At which strain along [100] under uniaxial stress does the volume per atom of Si4GeSn2C5 (Pm) come to 13.28 Å³, within 0.01 Å³? I answered this with PBEsol calculations in GPAW. Runs can be done at -2.4, -1.2, 0, +1.2 and +2.4 % and at no other setting.

I started at 0 %, which gave 13.21 Å³. At this point the result was too low. It is known that stretching a crystal usually gives it more volume, and that told me which side to search on. The next setting was +1.2 %, with a result of 13.28 Å³. Since this lies within the tolerance, no further runs were needed. The search took two runs in total.